## Finding the volume per atom at which Ti (Pm-3m) has a given pressure

Exercise: at which volume per atom does the pressure of Ti (Pm-3m) reach -6.9 GPa, within 0.9 GPa? We answer this with calculations using LDA in the unnamed code. The allowed settings are 15.368, 16.037, 17.373, 18.041 and 18.709 Å³. We cannot run a calculation at any other setting.

Start with 15.368 Å³. The calculation returns 8.6 GPa. We have a value that is too high. It is known that a smaller volume means a higher pressure. This points to 16.037 Å³ as the next setting. That run gives 3.8 GPa. By a linear estimate, the target is reached at about 17.53 Å³. We take 17.373 Å³, the nearest setting. The run gives -3.5 GPa. Draw a straight line through the last two results. It meets the target near 18.00 Å³. We run at 18.041 Å³, the closest setting. The result is -6.3 GPa. The result lies within the tolerance. We are done after four runs.

The next table sums up every run described above. The order is the order of the runs.

```
volume per atom (Å³)  pressure (GPa)
15.368                           8.6
16.037                           3.8
17.373                          -3.5
18.041                          -6.3
```